## Matching a target electronic permittivity among crystals that contain gallium

This search uses PBEsol in VASP 6.6.1 to calculate the electronic permittivity of 8 crystals that contain gallium, one at a time, until one comes to 4.82 within 0.30.

Earlier calculations already give the band gap of each candidate:

| candidate | structure | band gap (eV) |
|---|---|---|
| Na2AlGaO4 | P-3m1 | 1.35 |
| AlGa3H12 | R-3m | 0.58 |
| LuGaO3 | cubic perovskite | 2.97 |
| ScAlGa2S6 | R3 | 1.45 |
| NbGaF8 | Cmmm | 3.48 |
| LiGaF4 | P-43m | 5.57 |
| AlGa4AsP4 | Imm2 | 1.36 |
| GaB3N4 | P-43m | 3.60 |

Among crystals that contain gallium, a larger band gap has mostly gone with a lower electronic permittivity in earlier results. That is used here to pick candidates. First up is AlGa3H12, which gives 5.82. That is too high, so a crystal with a larger band gap is next: AlGa4AsP4, whose band gap is 1.36 eV. It gives 10.62. Against the rule of thumb, AlGa4AsP4 took the result further from the target. Clearly band gap is not the whole story, and we continue. To bring the value down, the search moves to a larger band gap and takes GaB3N4 (3.60 eV), which gives 4.99. This is the crystal we were looking for, found after three runs.